The task is to find the biaxial strain in the (010) plane at which the volume per atom of TiSi2 (Cmcm) reaches 14.223 Å³, within 0.020 Å³. Each run is a PET-MAD-S 1.6 calculation in UPET. Only the settings 0, +0.5, +1 and +1.5 % are supported for runs.

At +1 %, the first run yields 14.335 Å³. The result is too high, and because stretching a crystal usually gives it more volume, the search moves to +0.5 %. This run gives 14.225 Å³. That lies within the tolerance, which ends the search.